Which pressure gives AlPt (P2_13) the lattice parameter a we want?

At which pressure does the lattice parameter a of AlPt (P2_13) reach 4.864 Å, within 0.002 Å? I answer this with PBE calculations in CP2K. Runs are available at 0, 1.5, 3 and 6 GPa and at no other setting.

At 0 GPa, the first result is 4.912 Å. The current result is too high. I use the fact that pressure usually shortens the lattice parameters to choose the side, and run 3 GPa. The result is 4.886 Å. A straight line through the last two runs reaches the target at about 5.5 GPa. The nearest setting available is 6 GPa, and it gives 4.863 Å. That is within the tolerance, which ends the search.